The aim is a formation energy of −0.112 eV/atom (within 0.008 eV/atom) among 8 crystals that contain molybdenum. vdW-DF3-opt1 calculations in Quantum ESPRESSO 7.5 treat one candidate at a time.

The table below lists the volume per atom of each candidate, known from earlier calculations.

```
candidate  structure  volume per atom (Å³)
Ta5Mo3        P4/mmm                  16.7
InMo3         P4/mmm                  16.9
MoGe2         P6_222                  15.0
Mo3SiGe5          C2                  14.8
Mo3Si4Ge2         C2                  14.0
MoSiGe        P3_212                  14.2
MoSi2         P6_222                  13.5
Nb5Mo3        P4/mmm                  16.7
```

For crystals that contain molybdenum, earlier results show that a larger volume per atom mostly goes with a higher formation energy. This trend guides the choice of the next candidate.

1. For Mo3Si4Ge2, the first candidate, the calculated formation energy is −0.322 eV/atom.
2. Next is MoGe2, whose volume per atom of 15.0 Å³ is larger. Its result is −0.116 eV/atom.

Since this agrees with the target of −0.112 eV/atom, the search ends with this crystal.